The target is a minimum direct gap of 0.42 eV for AlGaIn2Sb4 (P-4m2), with a tolerance of 0.01 eV. The setting varied is strain along [001] under uniaxial stress, and each point is calculated with r2SCAN in VASP. No settings other than 0, +1, +2 and +3 % can be run.

We start at +1 % and obtain 0.39 eV. The result falls short of the target. A run at +2 % shows which way to move, giving 0.34 eV. By a linear estimate, the target lies at about +0.4 %. The next run uses 0 %, the nearest available, and gives 0.43 eV. With the result this close to 0.42 eV, within the tolerance, no further runs are needed. The search took three runs.